Our goal is a crystal with a mean nearest-neighbour distance of 2.10 Å, allowing 0.04 Å either way. There are 11 crystals that contain indium to choose from, and each calculation, done with PET-MAD-S 1.6 in UPET, covers one of them. For every candidate the mean atomic mass is already known. Here it is:

```
candidate    structure  mean atomic mass (u)
NaInO           P4/mmm                 51.27
Ga2In6As7N          Pm                 85.43
Y6AlInN8          C2/m                 49.21
YInMoSnS8        I-4m2                 56.24
Li2In3Sn2Pb       Pmmm                100.37
In4SeSO4          Pmmm                 63.43
LaInPd           P-62m                120.05
GaIn3As3P         Amm2                 83.74
GaIn3SbP3           Pm                 78.61
ScIn2BN4          P3m1                 42.68
In8SbAs4PN2         P1                 87.44
```

Among crystals that contain indium, a higher mean atomic mass has mostly gone with a larger mean nearest-neighbour distance in earlier results, which tells us where to look. Starting with Ga2In6As7N, we get 2.46 Å. Since the result exceeds the target, the next candidate has a lower mean atomic mass. This is YInMoSnS8 (56.24 u), which gives 2.36 Å. Too high a result points to a lower mean atomic mass, and ScIn2BN4, at 42.68 u, is calculated next, yielding 1.92 Å. A linear estimate from the last two results suggests a mean atomic mass of roughly 48.23 u. We take Y6AlInN8, whose mean atomic mass of 49.21 u is nearest, and get 2.33 Å. The search ends without finding a suitable crystal. By our rule and the values computed so far, the mean atomic mass should lie between 42.68 u and 49.21 u, yet none of the remaining candidates falls there. The closest result was for ScIn2BN4, which gave 1.92 Å.